Problem: which of 17 crystals of space group I4/mmm has a density of 8.3 g/cm³, within 0.2 g/cm³? The density is calculated with r2SCAN in the unnamed code, one candidate at a time.

The table gives the known mean atomic mass of the candidates:

```
candidate     mean atomic mass (u)
YGaIn2N4                      55.5
NbGe2                         79.4
Ba2MnMoO6                     52.2
Sc2Ga2As3N                    58.5
Sr4Ti3O10                     38.5
RuMo2                         97.7
In3Te2S                      105.3
TaGa3                         97.5
Li3Bi                         57.4
K2Na3Cl5                      32.4
Nb4CrN5                       49.4
YCu2Si2                       54.4
HfCo2Ge2                      88.3
CuPb2H6                       53.8
Mo                            96.0
HfNb2CN2                      67.4
Sr2Ti2Bi2OF2                  82.5
```

Earlier results for crystals of space group I4/mmm show that those with a higher mean atomic mass mostly have a higher density. This guides the choice of the next candidate.

1. First comes Ba2MnMoO6. Its density is 6.3 g/cm³.
2. To bring the value up, NbGe2 is taken next, since its mean atomic mass is higher (79.4 u). The result is 8.1 g/cm³.

Here the crystal meets the target of 8.3 g/cm³, and no further candidates need checking.